Using VASP with r2SCAN, we search for the strain along [010] under uniaxial stress that brings the transverse strain of Ta3VN4O4 (Cm) to −0.392 % within 0.090 %. Calculations are available only at -3, -1.5, +1.5 and +3 %.

A first calculation at −3 % yields 0.911 %. With the value too high, the next step follows from physics: a crystal that is stretched in one direction usually shrinks across it. Hence +1.5 %, giving −0.419 %. This is within tolerance, and the search ends.